Tuning of La2CuO4 (I4/mmm) toward a target mean nearest-neighbour distance by means of the biaxial strain in the (110) plane

The aim is to identify the biaxial strain in the (110) plane for which the mean nearest-neighbour distance of La2CuO4 (I4/mmm) equals 2.1744 Å to within 0.0020 Å. This is addressed by calculations with UPET 0.3.1 at the PET-MAD-S 1.6 level. The settings accessible to the calculations are restricted to 0, +1.2, +2.4 and +3.6 %.

The initial run is performed at 0 % and gives 2.1362 Å. The last value was found to be too low. This points to the side of +1.2 %, because stretching a crystal usually moves its atoms apart, and a value of 2.1485 Å was obtained with that setting. The last two runs define a straight line that meets the target near +3.7 %. The closest setting that can be used is +3.6 %, which gives 2.1757 Å. Since the deviation from 2.1744 Å is within the tolerance, this setting was accepted and the search was terminated after three runs.